The task is to find out at which biaxial strain in the (001) plane the volume per atom of Cu4I3Cl (P-43m) equals 25.14 Å³, within 0.01 Å³, using calculations with r2SCAN in VASP. For this question, the runs are limited to -1.5, -1, -0.5 and 0 %. Other settings cannot be computed here.

The first run, at −1 %, gives 25.07 Å³. The current result is too low. We can use what we know, namely that stretching a crystal usually gives it more volume, to pick −0.5 % as the next setting. It gives 25.14 Å³. This result is within the tolerance, and we are done after two runs.